A target band gap among crystals that contain magnesium

Which of 12 crystals that contain magnesium has a band gap of 0.734 eV, within 0.100 eV? We calculate the band gap for one candidate at a time, with LDA in SIESTA. Here is the formation energy of each candidate, as known from earlier calculations.

```
candidate	structure	formation energy (eV/atom)
CaMg14Ta	P-6m2	0.123
Mg3ZnPt3Sn	Pmm2	-0.435
Mg5HgTe3S3	P3m1	-0.942
SrMg2As2	P-3m1	-1.056
K4Mg4Sb3As	I4mm	-0.685
MgHgTeSe	Pmm2	-0.576
MgZnCd2S4	Pm	-1.005
Mg5TeSe2S2	R3m	-1.258
Mg6SeS5	P3m1	-1.497
Mg2Cd4Te3Se3	P3m1	-0.558
MgCd2HgTe4	I-4	-0.374
Mg2SeS	F-43m	-1.390
```

We draw on earlier results for crystals that contain magnesium. In these, a higher formation energy mostly means a smaller band gap. That steers the choice. The first candidate is Mg2SeS. Its band gap comes out as 2.728 eV. Too high. MgCd2HgTe4 has a higher formation energy, -0.374 eV/atom. Its result is 0.762 eV. This crystal fits the target of 0.734 eV. We end the search here.